For AlGa3O6 (Cm), the biaxial strain in the (001) plane is adjusted until the minimum direct gap comes to 4.42 eV, within 0.02 eV. The minimum direct gap is calculated with HSE06@PBE in GPAW 26.7.0. Geometries were taken from a PBEsol relaxation done beforehand. Runs are available only at -0.75, 0, +0.75 and +1.5 %.

The first setting is −0.75 %. It gives 4.62 eV.

The starting setting was the most extreme one available. Its value exceeded the target. Settings on the far side do not exist, so the search moved the other way. With 0 %, the value is 4.53 eV.

A linear estimate from the last two runs puts the target near +0.92 %. The closest setting is +0.75 %, which gives 4.42 eV.

The search finished after three runs. The last result is within the tolerance.

Each run described above appears in the table below. The order is the order of computation.

| strain (%) | minimum direct gap (eV) |
|---|---|
| −0.75 | 4.62 |
| 0 | 4.53 |
| 0.75 | 4.42 |